Our goal was a uniaxial stress of −0.74 GPa, within 0.07 GPa, for Sr2SnS4 (Ama2). The question was which strain along [100] under uniaxial stress gave this, and we found out by calculation with PET-OMAD-S in UPET. We restricted ourselves to -2, -1, +1 and +2 %, because no calculations could be carried out at any other setting.

We started at +1 % and got 0.34 GPa. We were too high at this stage. Since more stretching needs more tensile stress, we moved to −1 %, on the side that should correct this. That run gave −0.37 GPa. The last two runs defined a straight line, which met the target at about −2.0 %. We chose −2 % as the nearest setting, and it gave −0.73 GPa. That was close enough, and the search ended here.